Finding a crystal with the right volume per atom among crystals of two elements

The task is to pick, from 13 crystals of two elements, the one whose volume per atom is 52.32 Å³ within 0.80 Å³. We work through the candidates one by one, using RPBE+D4 in GPAW. The table below gives the mean atomic mass of each candidate, which we know beforehand.

```
candidate,structure,mean atomic mass (u)
TiS2,CdI2 type,37
MoTe2,P6_3/mmc,117
YSb,rock salt,105
CsI,CsCl type,130
ZrSe2,CdI2 type,83
PbTe,CsCl type,167
ZnO,wurtzite,41
TaS2,P6_3/mmc,82
MoP,WC type,63
NiSi2,fluorite,38
MgTe,zinc blende,76
CuI,zinc blende,95
ZnS,wurtzite,49
```

For crystals of two elements, earlier results suggest that a higher mean atomic mass usually goes with a larger volume per atom. This helps us decide which candidate to try.

To begin, we take MgTe, which gives 32.91 Å³. We are below the target, so we go to CsI, whose mean atomic mass of 130 u is higher. This gives 51.81 Å³. This lies within the tolerance, so the search ends with this crystal.